We search 11 crystals of space group Cmcm for a mean nearest-neighbour distance of 2.486 Å, within 0.020 Å. Each candidate is calculated in turn with PET-OMAD-S in UPET. Known values of the mean atomic mass for all candidates:

```
candidate  mean atomic mass (u)
MgSiO3                     20.1
Ti3N2O3                    27.5
ZrTiGe                     70.6
Ca2AuN                     72.8
Hf3N2O3                    76.4
CuAgS                      67.8
LiTaO3                     47.2
SrHfO3                     62.8
SrRuO3                     47.3
Zr3N2O3                    43.7
BaAgO2                     69.3
```

Among crystals of space group Cmcm, earlier results link a higher mean atomic mass to a larger mean nearest-neighbour distance in most cases. We use this to choose.

We start with LiTaO3, which gives 1.899 Å. The result falls short of the target. We move to Ca2AuN, with a higher mean atomic mass of 72.8 u, and get 2.488 Å. This is the crystal sought. The search ends after two runs.